# Si2GeSn (Pmm2): adjusting biaxial strain in the (001) plane to obtain a required mean nearest-neighbour distance

This brief records a search for the biaxial strain in the (001) plane that brings the mean nearest-neighbour distance of Si2GeSn (Pmm2) to 2.479 Å, to within 0.003 Å, using LDA as implemented in VASP. The runs were restricted to 0, +1.5, +3 and +4.5 %, and no other settings can be evaluated.

Starting at 0 %, the value obtained is 2.439 Å. At this stage the result is too low. It is known that stretching a crystal usually moves its atoms apart. The search therefore moves to +1.5 %, where the value is 2.455 Å. The last step went in the right direction but not far enough, so +4.5 % is tried next. It gives 2.485 Å. As +1.5 % and +4.5 % bracket the target, the search continues at +3 %, which lies between them. The value there is 2.470 Å. The results for the adjacent settings +3 % and +4.5 % enclose the target of 2.479 Å, yet both lie outside the tolerance. The search thus ends without a match. The better of the two is +4.5 %, at 2.485 Å. Linear interpolation between the results indicates a crossing at about +3.9 %.